At which biaxial strain in the (001) plane does the minimum direct gap of Be2Cd3Se4S (I-4m2) come to 1.24 eV, within 0.01 eV? This question is answered here with OFR2 calculations in VASP 6.6.1. All calculations were done on structures that had previously been relaxed with HSE06. Only the settings -3, -1.5, 0, +1.5 and +3 % were available for the runs.

I started with a run at 0 %, which gives 1.17 eV. This is too low, and one run alone does not show which way to go, so a second run was made at +1.5 %, which gives 1.22 eV. The last step went in the right direction but not far enough, so the next run was made further on at +3 %, which gives 1.25 eV. Since this result lies within the tolerance, the search was complete after three runs.

The following table brings together each of these runs, listed in the order they were done.

| strain (%) | minimum direct gap (eV) |
|---|---|
| 0 | 1.17 |
| 1.5 | 1.22 |
| 3 | 1.25 |